CdSe (zinc blende): setting the mean nearest-neighbour distance by share of Se replaced by S

The question is which share of Se replaced by S brings the mean nearest-neighbour distance of CdSe (zinc blende) to 2.6123 Å, within 0.0060 Å. Calculations with PBE in SIESTA answer it. The available settings are 0, 25, 50, 75 and 100 %. No others can be run.

The first run, at 0 %, gives 2.6890 Å. The first setting lay at the edge of the range. The resulting value was too high. The search could only continue in one direction. It continued with 50 %. The value there is 2.6098 Å. This meets the target of 2.6123 Å within the tolerance. The search stops after two runs.